### Which of the crystals that contain sulfur has the wanted mean nearest-neighbour distance

Calculations with optB88-vdW in CP2K, one candidate at a time, should find which of 12 crystals that contain sulfur has a mean nearest-neighbour distance of 2.5678 Å within 0.0100 Å. The known mean atomic mass of all candidates appears in the following table.

| candidate | structure | mean atomic mass (u) |
|---|---|---|
| Pt3SnS8 | C2/m | 80 |
| NbMoS4 | P-6m2 | 53 |
| Ti2Te3S | P3m1 | 85 |
| W2Mo2Te5S3 | Pm | 108 |
| Li3NbS4 | P-43m | 30 |
| HfSn3SeS7 | Pm | 70 |
| Sc2CdS4 | spinel | 47 |
| Ge2SnSb2S6 | R3m | 64 |
| Ge2Sn2TeSe2S | Pm | 88 |
| HfPtSe2S2 | Pm | 99 |
| Pb4TeSe2S | Pm | 143 |
| RhSBr | Pmmn | 72 |

Among crystals that contain sulfur, a higher mean atomic mass mostly goes with a larger mean nearest-neighbour distance, as earlier results show. The search uses this to choose its candidates.

Starting with Ti2Te3S, we find a mean nearest-neighbour distance of 2.6958 Å. Since the value is too high, we choose Ge2SnSb2S6, with a lower mean atomic mass of 64 u. The calculation gives 2.6649 Å. The result lies above the target. We therefore turn to Sc2CdS4, whose mean atomic mass of 47 u is lower, and obtain 2.5627 Å. That matches the target of 2.5678 Å, and the search stops after three runs.